**Searching over pressure for a target maximum zone-centre phonon frequency without LO shift in SnS2 (CdI2 type)**

Here we search for one setting. What pressure brings the maximum zone-centre phonon frequency without LO shift of SnS2 (CdI2 type) to 341.0 cm⁻¹? We accept any result within 0.4 cm⁻¹. The runs use VASP 6.6.1 with PBE+D3(BJ). Keep in mind that we cannot pick any setting we like. Runs exist for 0, 1.5, 3, 4.5 and 6 GPa and nothing else.

First try: 0 GPa. This gives 334.7 cm⁻¹. We started at the extreme setting. The value was too low. So we can only move in one direction, and 3 GPa comes next. It gives 338.5 cm⁻¹. Draw a straight line through the last two runs. It reaches the target at about 5.0 GPa. The nearest available setting is 4.5 GPa. It gives 341.0 cm⁻¹. This is within the tolerance, and the search ends. In total we made three runs.